Screening indium-doped crystals for a target change in volume per atom

Calculations with SevenNet-0 in SevenNet are carried out on 12 indium-doped crystals, one at a time, to find one with a change in volume per atom of 3.11 %, within 0.10 %. For all candidates, the distance to the site's neighbours has already been calculated. The values are collected below.

| candidate | crystal structure | defect | mean distance to neighbours (Å) |
|---|---|---|---|
| MnPt3 | Cu3Au type | In-doped, cell of 32 atoms | 2.838 |
| Ba2SnO4 | Pbam | In-doped, cell of 28 atoms | 2.314 |
| RhSn2 | I4/mcm | In-doped, cell of 24 atoms | 3.258 |
| ZnCd5SeS5 | P3m1 | In-doped, cell of 48 atoms | 2.527 |
| SiC | Imm2 | In-doped, cell of 30 atoms | 2.225 |
| CdHgTeSe | P3m1 | In-doped, cell of 36 atoms | 2.794 |
| Si3N4 | I-43d | In-doped, cell of 28 atoms | 2.111 |
| Mg2ZnO3 | C2/c | In-doped, cell of 36 atoms | 2.217 |
| ZnSiN2 | Pna2_1 | In-doped, cell of 32 atoms | 2.170 |
| CdTe | zinc blende | In-doped, cell of 32 atoms | 2.905 |
| SiGe5 | Imm2 | In-doped, +1% biaxial strain in the (001) plane, cell of 30 atoms | 2.602 |
| PdTe | NiAs type | In-doped, cell of 32 atoms | 3.023 |

The selection of candidates is guided by earlier results for indium-doped crystals, in which a larger distance to the site's neighbours mostly goes with a smaller change in volume per atom.

1. The first calculation is carried out for In-doped PdTe and yields a change in volume per atom of 2.14 %.
2. Since the result falls short of the target, the next candidate should have a smaller distance to the site's neighbours. In-doped CdHgTeSe, at 2.794 Å, is selected and yields 0.33 %.
3. Contrary to expectation, the result for In-doped CdHgTeSe is further from the target. The distance to the site's neighbours alone does not account for the behaviour, and the search continues. Since the result falls short of the target, the next candidate should have a smaller distance to the site's neighbours. In-doped Si3N4, at 2.111 Å, is selected and yields 4.96 %.
4. On a linear estimate from the last two results, the target corresponds to a distance to the site's neighbours of about 2.384 Å. The candidate nearest to this is In-doped Ba2SnO4, at 2.314 Å, and the calculation gives 0.65 %.
5. A straight line through the last two results places the target at a distance to the site's neighbours of about 2.198 Å. Of the remaining candidates, In-doped Mg2ZnO3 comes closest, at 2.217 Å, and gives 3.31 %.
6. The straight line through the two latest results reaches the target at a distance to the site's neighbours near 2.224 Å. In-doped SiC, whose distance to the site's neighbours of 2.225 Å is the closest among those left, gives 3.17 %.

With this result the search is complete after six runs. The crystal matches 3.11 % within the tolerance.